**Adjusting biaxial strain in the (001) plane to reach a target mean nearest-neighbour distance in ZrNbO4 (P-4m2)**

Goal: find the biaxial strain in the (001) plane at which the mean nearest-neighbour distance of ZrNbO4 (P-4m2) equals 2.0733 Å to within 0.0010 Å. Method: PBEsol calculations in VASP. Runs can be done at -1.5, -0.75, 0, +0.75 and +1.5 %, and at no other setting.

Run 1 is at 0 % and gives 2.0581 Å. At this point the result is too low. It is known that stretching a crystal usually moves its atoms apart. Applying this, the next setting is +1.5 %, and the run gives 2.0730 Å. The value is close enough to the target of 2.0733 Å, so no further run is needed.